From a pool of 10 crystals of three elements, one candidate at a time is calculated with LDA+U in the unnamed plane-wave code, with the goal of finding a mean nearest-neighbour distance of 2.3006 Å to within 0.0300 Å. For each candidate, the mean atomic mass is available in advance and is shown below.

```
candidate  structure  mean atomic mass (u)
Mg2SeS          P3m1                  39.9
LiYO2       P6_3/mmc                  32.0
Fe2CoO4       spinel                  33.5
ZrHfO4         P-4m2                  55.6
Zn2SeS          P3m1                  60.4
Cd2SeS          P3m1                  84.0
MgSn3O4          P-1                  55.6
YAgO2       P6_3/mmc                  57.2
SiGeO4          Cmmm                  27.5
MgCdTe2       Pmc2_1                  98.0
```

Earlier results for crystals of three elements indicate that those with a higher mean atomic mass mostly also have a larger mean nearest-neighbour distance, and this trend guides the choice of candidates. The first candidate, Fe2CoO4, gives a mean nearest-neighbour distance of 1.9812 Å. With the value too low, a higher mean atomic mass is sought, and YAgO2 (57.2 u) is selected. It returns 2.0642 Å. As this falls short of the target, a crystal with a higher mean atomic mass is chosen next: Cd2SeS, with 84.0 u, which gives 2.5209 Å. With the value too high, a lower mean atomic mass is sought, and Zn2SeS (60.4 u) is selected. It returns 2.3335 Å. On the basis of the results obtained and the rule guiding the search, the sought crystal is expected to have a mean atomic mass between 57.2 u and 60.4 u. None of the remaining untested candidates falls within this interval, and the search therefore ends without a match after four runs. The closest result was obtained for Zn2SeS, at 2.3335 Å.